The question is which shear strain between [001] and [110] gives GaSb (zinc blende) a minimum direct gap of 0.659 eV, allowing 0.008 eV. It is settled by HSE06 calculations in VASP. The geometries used here come from an earlier relaxation with r2SCAN. Runs exist for 0, +1.2, +2.4 and +3.6 % only.

A first calculation at 0 % returns 0.818 eV. Too high a value at the very first setting, which lies at one end of the range, leaves settings on one side only. Of these, +2.4 % is tried next and gives 0.719 eV. A straight line through the last two runs reaches the target at about +3.9 %. The nearest available setting is +3.6 %, which gives 0.664 eV. The search is complete after three runs, since the result lies within the tolerance.

For reference, the runs appear here in the order in which they were made.

| strain (%) | minimum direct gap (eV) |
|---|---|
| 0 | 0.818 |
| 2.4 | 0.719 |
| 3.6 | 0.664 |